## Which of the films that contain iodine has the wanted surface energy?

r2SCAN calculations in VASP 6.6.1, done one candidate at a time, are used to find which of 9 films that contain iodine has a surface energy within 0.030 J/m² of 0.746 J/m².

For each candidate, the mean nearest-neighbour distance is available from earlier calculations:

| candidate | crystal structure | film | mean nearest-neighbour distance (Å) |
|---|---|---|---|
| Cs2PtI6(111) | Fm-3m | 19.5 Å | 2.9993 |
| Cd2P3I(001) | C2/c | 11.1 Å | 2.4748 |
| Ca2PI(11-20) | R-3m | 4.3 Å | 2.8101 |
| Cs2PdI6(100) | I4/mmm | 13.3 Å | 2.9771 |
| Cs2SnI6(111) | Fm-3m | 20.0 Å | 3.1567 |
| NaIO4(001) | I4_1/a | 11.7 Å | 1.8897 |
| La3SiI5(010) | P-1 | 8.7 Å | 3.0032 |
| Cs2ZrI6(111) | Fm-3m | 20.0 Å | 3.1485 |
| KMgNiIO6(11-20) | P312 | 5.2 Å | 1.9562 |

For films that contain iodine, earlier results suggest that the surface energy is mostly lower where the mean nearest-neighbour distance is larger. We use this as a guide.

Starting with Cs2SnI6(111), we obtain 0.066 J/m². The value is too low. KMgNiIO6(11-20), whose mean nearest-neighbour distance is smaller at 1.9562 Å, comes next and gives 0.926 J/m². The value is too high. Cd2P3I(001), whose mean nearest-neighbour distance is larger at 2.4748 Å, comes next and gives 0.750 J/m². This crystal therefore meets the target of 0.746 J/m², and the search is complete.